The formation energy of crystals of three elements and a search for a chosen value

The task is to pick, from 12 crystals of three elements, one with a formation energy of -2.90 eV/atom, allowing 0.08 eV/atom either way. The formation energy of each candidate is calculated with PBE+U in VASP, one at a time.

The following table gives, for each candidate, the volume per atom found in earlier calculations.

| candidate | structure | volume per atom (Å³) |
|---|---|---|
| V2CdO4 | I4_1/a | 12.4 |
| Gd2Pd9Ge3 | C2/c | 17.1 |
| Li5CoF8 | R-3m | 10.3 |
| EuIr12B6 | R-3m | 13.2 |
| EuTb2Ni2 | C2/m | 24.3 |
| Eu2Zn5Ni5 | Pmmm | 16.1 |
| GdNi4Pb2 | I4/mcm | 17.5 |
| MnReO4 | P2/c | 11.9 |
| Na8CrO6 | P6_3cm | 14.9 |
| Gd2Fe5Si8 | P-3m1 | 14.3 |
| Ca4Cr7O16 | Fmm2 | 16.7 |
| Li2V4O11 | C2/m | 11.8 |

A useful guide here comes from earlier results for crystals of three elements. In these, a larger volume per atom is mostly found together with a higher formation energy, and we chose candidates accordingly.

Our first choice is EuTb2Ni2, with a calculated formation energy of -0.26 eV/atom. This is too high, so we next take a crystal with a smaller volume per atom: Na8CrO6, whose volume per atom is 14.9 Å³. It gives -1.71 eV/atom. Since we are above the target, we look for a smaller volume per atom. For Li5CoF8 it is 10.3 Å³, and the result is -2.93 eV/atom. This is the crystal we were looking for, so the search ends here after three runs.